This search goes through 12 crystals that contain hafnium until one reaches a band gap of 4.15 eV within 0.20 eV. Calculations use PBE in CP2K, one candidate at a time. The geometries used here were relaxed with LDA in a separate step. For all candidates, the mean atomic mass is known in advance:

<table>
<tr><th>candidate</th><th>mean atomic mass (u)</th></tr>
<tr><td>HfAl3 (I4/mmm)</td><td>64.86</td></tr>
<tr><td>ZrHfO4 (P2_1/c)</td><td>55.62</td></tr>
<tr><td>Zr3HfO8 (P-4m2)</td><td>48.35</td></tr>
<tr><td>HfSnO4 (Pm)</td><td>60.20</td></tr>
<tr><td>Zr4Hf2C3N3 (C2/m)</td><td>66.66</td></tr>
<tr><td>ZrHf2Nb3N6 (P3m1)</td><td>67.58</td></tr>
<tr><td>ZrHf5C3N3 (Cm)</td><td>88.48</td></tr>
<tr><td>Zr3HfPb4S12 (Pm)</td><td>83.28</td></tr>
<tr><td>ZrHfO4 (P2_1)</td><td>55.62</td></tr>
<tr><td>Y4ZrHfSi2O14 (Cm)</td><td>41.16</td></tr>
<tr><td>Hf3TiO8 (Amm2)</td><td>59.28</td></tr>
<tr><td>Zr3HfTe2S2O4 (P1)</td><td>69.62</td></tr>
</table>

Earlier results for crystals that contain hafnium show that those with a higher mean atomic mass mostly have a smaller band gap. This guides the choice of the next candidate.

1. Starting with ZrHfO4 (P2_1), we obtain a band gap of 3.80 eV.
2. Since the value is too low, we choose Zr3HfO8, whose mean atomic mass is lower at 48.35 u. The result is 4.15 eV.

The search therefore ends here, with this crystal as the one sought.